# The maximum zone-centre phonon frequency without LO shift across crystals of three elements and how to locate a target value

Among 10 crystals of three elements, we look for a maximum zone-centre phonon frequency without LO shift of 687 cm⁻¹, within 20 cm⁻¹. The maximum zone-centre phonon frequency without LO shift of each candidate is calculated in turn, with PET-OMAD-S in UPET.

Here are the candidates together with their known mean atomic mass.

| candidate | structure | mean atomic mass (u) |
|---|---|---|
| TiAgIr2 | P4/mmm | 135.0 |
| In6AsP5 | Pm | 76.6 |
| GaAlP2 | P3m1 | 39.7 |
| BaPb2As2 | P-3m1 | 140.3 |
| CaRu2Ge2 | I4/mmm | 77.5 |
| Ta5WC6 | Cmmm | 96.7 |
| Sc2B3N5 | R3m | 19.2 |
| AlBP2 | P3m1 | 24.9 |
| TaAl2Pt | I4/mmm | 107.5 |
| HfNbN2 | I4_1/amd | 74.9 |

The search is guided by a trend seen in earlier results for crystals of three elements, where a higher mean atomic mass mostly goes with a lower maximum zone-centre phonon frequency without LO shift. We begin with CaRu2Ge2, which gives 283 cm⁻¹. To bring the result up, we pick a crystal with a lower mean atomic mass, namely Sc2B3N5 at 19.2 u. The calculation gives 1142 cm⁻¹. Drawing a straight line through the two latest results, we expect the target at a mean atomic mass of about 50.1 u. We take GaAlP2, at 39.7 u, and obtain 430 cm⁻¹. A linear estimate from the last two results points to a mean atomic mass near 32.3 u. The closest remaining candidate is AlBP2 (24.9 u), which gives 680 cm⁻¹. This crystal is the one we were looking for, since its result lies within the tolerance of the target.